This memo reports a search for the share of Hf replaced by Si at which HfO2 (rutile) has a lattice parameter a of 4.20 Å, to within 0.03 Å. All runs use PBEsol in VASP. Only the following settings can be checked: 0, 25, 50, 75 and 100 %.

A first calculation at 50 % returns 4.51 Å. A second point is needed to find the direction, as the value is too high. At 25 % it is 4.66 Å.

Wrong direction. Moving to 100 %, on the other side, gives 4.19 Å. That is within tolerance of the target, so the search stops here.